Here is how I searched 10 crystals with the spinel structure that contain selenium for a formation energy of -1.520 eV/atom, to within 0.040 eV/atom. Each candidate was calculated separately with PET-OMat-S in UPET 0.3.1. From earlier calculations, the mean nearest-neighbour distance of each candidate is already known:

| candidate | mean nearest-neighbour distance (Å) |
|---|---|
| MgCr2Se4 | 2.56 |
| Sc2FeSe4 | 2.53 |
| ZnFe2Se4 | 2.43 |
| Cr2CdSe4 | 2.57 |
| Y2MgSe4 | 2.69 |
| ZnAl2Se4 | 2.51 |
| MgSc2Se4 | 2.63 |
| Cr2CuSe4 | 2.43 |
| Sc2ZnSe4 | 2.56 |
| ZnCr2Se4 | 2.50 |

Earlier results for crystals with the spinel structure that contain selenium show that those with a larger mean nearest-neighbour distance mostly have a lower formation energy, so I used that to guide my choice. For Y2MgSe4, my first calculation, I got -1.715 eV/atom. As the last result was too low, the search moved to a smaller mean nearest-neighbour distance and took MgSc2Se4 (2.63 Å), giving -1.572 eV/atom. Too low. Next I took Cr2CdSe4, whose mean nearest-neighbour distance is smaller (2.57 Å), and got -0.566 eV/atom. After three runs, I have to stop the search without a match. Going by the results so far and the rule I used to pick candidates, the crystal we want should have a mean nearest-neighbour distance between 2.57 Å and 2.63 Å, but none of the candidates I haven't tried yet falls in that range. The closest I got was MgSc2Se4's, at -1.572 eV/atom.